The target is an elastic constant C11 of 81.0 GPa, within 8.0 GPa. The candidates are 10 crystals that contain barium. One candidate at a time is calculated with SevenNet-l3i5 in SevenNet. Earlier calculations give the formation energy of each candidate. The table lists these values.

```
candidate         structure  formation energy (eV/atom)
BaSrAs               I4/mmm                      -0.826
Ba2ZrVS6              P-3m1                      -1.574
BaTiSb2              I4/mmm                      -0.686
BaTaAsO2             P4/mmm                      -1.802
Ba2ScSbO6            P4/mmm                      -2.588
BaSnO3     cubic perovskite                      -2.184
BaMnCoAs2             I-4m2                      -0.623
BaRu2SnO6            P4/mmm                      -1.260
BaTaNO2                P4mm                      -2.325
BaRuBi2              I4/mmm                      -0.349
```

This search draws on earlier results for crystals that contain barium. In those, the elastic constant C11 was mostly lower when the formation energy was higher. The next candidate is chosen accordingly.

The search starts with BaRu2SnO6. The result is 230.4 GPa.

The value is too high. The search moves to a higher formation energy. For BaRuBi2, with -0.349 eV/atom, the result is 83.6 GPa.

The crystal matches the target within the tolerance. No further candidates are needed.